# Pressure as a control on the volume per atom of VO2 (P4_2/mnm)

For VO2 (P4_2/mnm), we search for the pressure that yields a volume per atom of 9.46 Å³ within 0.02 Å³, running r2SCAN calculations in VASP 6.6.1. Runs are available at 0, 2.5, 5 and 10 GPa and at no other settings.

Starting at 10 GPa, we find 9.32 Å³.

The value so far is too low. Since pressure lowers the volume per atom, the search moves to 5 GPa, which gives 9.47 Å³. The value now falls within the tolerance, which ends the search after two runs.